### Which of the crystals that contain calcium has the wanted formation energy

Goal: a formation energy of -0.61 eV/atom, with a tolerance of 0.10 eV/atom. Candidates: 12 crystals that contain calcium. Method: PBE in VASP 6.6.1, one crystal per run.

Known in advance, the mean atomic mass of each candidate is listed below:

| candidate | mean atomic mass (u) |
|---|---|
| Ca3CdC4O12 (P-1) | 24 |
| CaAg2O2 (C2/c) | 58 |
| CaCd2Co9 (P4/mbm) | 66 |
| CaSb2 (P2_1/m) | 95 |
| Ca2TiPbO6 (Fm-3m) | 43 |
| Ca3PbF8 (Pm-3m) | 40 |
| CaLi4HgSn2 (R-3m) | 63 |
| Ba3CaTi4O12 (Im-3m) | 42 |
| CaSeO4 (I4_1/a) | 31 |
| BaCaMn2O6 (P4/mmm) | 38 |
| Ca5MnAl4Ge5 (P3m1) | 48 |
| SrCa2MgPb2 (Pmn2_1) | 101 |

Among crystals that contain calcium, those with a higher mean atomic mass mostly have a higher formation energy, according to earlier results. The choice follows that. Starting with SrCa2MgPb2 gives -0.42 eV/atom. To bring the value down, the next candidate has a lower mean atomic mass: CaSb2 (95 u). It returns -0.61 eV/atom. The search ends here, after two runs. This crystal is the one sought.